We searched for the strain along [001] under uniaxial stress that gave SrNb2PbO6 (P4/mmm) a mean nearest-neighbour distance of 2.1916 Å, within 0.0008 Å. The calculations used PBE in VASP 6.6.1. Runs were possible only at -2, -1, 0, +1 and +2 %.

The search began at 0 %, which gave 2.1972 Å. So far the result was too high. It is known that stretching a crystal usually moves its atoms apart. That pointed to -2 % as the next setting. The run gave 2.1868 Å. From the last two runs, a straight line gave about -1.1 %. We took -1 %, the closest available. It gave 2.1921 Å. That met the tolerance. The search was over after three runs.

The runs were as follows, in order.

| strain (%) | mean nearest-neighbour distance (Å) |
|---|---|
| 0 | 2.1972 |
| -2 | 2.1868 |
| -1 | 2.1921 |